Question: what biaxial strain in the (0001) plane gives ZrSi (NiAs type) a volume per atom of 20.13 Å³, within 0.04 Å³? The runs below use PBEsol as implemented in Quantum ESPRESSO 7.5. Runs are available at -1.6, -0.8, 0, +0.8 and +1.6 % and at no other settings.

I start at 0 % and obtain 20.05 Å³. My current result is too low, and stretching a crystal usually gives it more volume. I therefore chose +1.6 % and obtained 20.44 Å³. The target lies between the results at 0 % and +1.6 %, so I run +0.8 %, between them. It gives 20.24 Å³. I found no setting that works. The target of 20.13 Å³ lies between the results for 0 % and +0.8 %, which are neighbours in the list, yet both miss the tolerance. Closest: 0 %, with 20.05 Å³. Linear interpolation puts the target near +0.34 %.